To find the share of K replaced by Na that brings the lattice parameter c of KHS (Pmc2_1) to 8.40 Å (within 0.05 Å), I ran a series of PBEsol calculations in VASP. My runs are limited to 0, 25, 75 and 100 %, with nothing in between.

I started at 0 % and got 9.32 Å.

With the first run placed at one end of the range of settings and its result too high, all remaining candidates lie on a single side. Among them, 75 % comes next, and it gives 8.60 Å.

Fitting a straight line to the last two points puts the target near 96 %, so I ran the closest available setting, 100 %, and got 8.41 Å.

This is close enough to 8.40 Å, so no further runs were needed.